**The formation energy of ZnHg2Te3 (Imm2) as a function of share of Te replaced by S**

For ZnHg2Te3 (Imm2) I wanted the share of Te replaced by S at which the formation energy reaches −0.29 eV/atom, within 0.01 eV/atom. I searched for it with PBE calculations in VASP 6.6.1. Runs can be done at 0, 33.3, 66.7 and 100 % and at no other setting.

I started at 100 %, which gave −0.34 eV/atom. Starting from the extreme setting gave a result below the target, so there was only one direction left to go. I moved to 33.3 %, and the result was −0.26 eV/atom. Following a straight line through the last two runs leads to about 58 %. The nearest available setting, 66.7 %, gave −0.29 eV/atom. Since this lies within the tolerance, no further runs were needed. The search took three runs in total.